# Screening crystals that contain vanadium by formation energy

Of 12 crystals that contain vanadium, we looked for one with a formation energy of -0.971 eV/atom to within 0.100 eV/atom, calculating the formation energy with LDA in SIESTA for one candidate at a time. Values of volume per atom for all candidates were already available from earlier calculations:

```
candidate	structure	volume per atom (Å³)
V2Al	I4/mmm	13.55
VGeSnC	P3m1	17.07
V4CN3	Cmmm	8.42
VO2	C2/m	10.83
TaV3C4	P-6m2	10.90
Ti3VO8	C222	10.84
VPt3Se8	P2/m	19.97
VO2	rutile	9.39
VMnPN	Cc	10.54
VW2CN2	Amm2	9.52
TaVCN	P3m1	9.71
TaVCN	P-6m2	11.31
```

Earlier results for crystals that contain vanadium showed that those with a larger volume per atom mostly had a higher formation energy, and this guided the choice. For the first candidate, VPt3Se8, the formation energy came out as -0.388 eV/atom. The result was above the target, so VGeSnC came next, at a smaller volume per atom of 17.07 Å³. It gave 0.432 eV/atom. For VGeSnC, the value went the wrong way, which showed that the volume per atom was not the only factor. We carried on. Since the result was too high, we chose V2Al, with a smaller volume per atom of 13.55 Å³. It gave -0.182 eV/atom. A linear estimate from the last two results gave a volume per atom of about 9.03 Å³. The closest remaining candidate was VO2 (rutile) (9.39 Å³), which gave -2.849 eV/atom. The linear estimate pointed to a volume per atom of about 12.32 Å³. Among the remaining candidates, TaVCN (P-6m2) was nearest with 11.31 Å³, and it gave -0.980 eV/atom. This was the crystal the search had been looking for, found after five runs.